This search looked for an effective electron mass of 0.408 mₑ, within 0.008 mₑ, among 10 crystals that contain potassium. The effective electron mass was computed candidate by candidate with PBE in VASP.

Each candidate's band gap, as obtained in earlier calculations, is given in the following table.

| candidate | structure | band gap (eV) |
|---|---|---|
| K2TaAsO6 | Fm-3m | 1.651 |
| K2ZrZnSe4 | F-43m | 1.281 |
| KLiTa2O6 | Cmmm | 2.201 |
| KAsO2 | R-3m | 0.515 |
| KNaSb2O6 | R3 | 2.585 |
| K2Ca2AsP | P4mm | 1.472 |
| CsK3Cl4 | Pm-3m | 4.597 |
| K2Sn2O3 | R-3m | 1.233 |
| K2Sr2Si2O7 | P-3 | 3.185 |
| Rb2KScH6 | Fm-3m | 2.950 |

The choice of candidates followed a trend seen in earlier results for crystals that contain potassium: where the band gap was larger, the effective electron mass was mostly larger as well.

The search began with KAsO2, which gave 0.375 mₑ.

Since the value fell short of the target, K2Sn2O3 was chosen for its larger band gap of 1.233 eV. Its result was 0.314 mₑ.

For K2Sn2O3, the value went the wrong way despite the rule of thumb. The band gap alone did not decide the outcome, and the search went on. Since the value fell short of the target, KLiTa2O6 was chosen for its larger band gap of 2.201 eV. Its result was 0.410 mₑ.

With this result inside the tolerance, the crystal was identified and no further candidates were examined. The search used three runs.